The question addressed here is what shear strain between [11-20] and [1-100] gives Li2MoGeO6 (R-3) a band gap of 2.348 eV, within 0.007 eV. It is answered by a sequence of PBEsol calculations in ABINIT 10.8.3. Calculations are available only at the following settings: 0, +1.5, +3 and +4.5 %.

At 0 %, the initial calculation yields 2.389 eV. At the extreme setting used first, the value was too high. This leaves only the settings on one side to be tried. The run at +1.5 % gives 2.361 eV. The last step moved the value in the right direction but not far enough, so the next run is made further on, at +3 %. It gives 2.328 eV. The search ends without a setting that satisfies the tolerance. The results for +1.5 % and +3 %, which are adjacent among the available settings, bracket the target of 2.348 eV, yet both fall outside the tolerance. The nearest result is 2.361 eV, at +1.5 %. A straight line between the two points meets the target at approximately +2.1 %.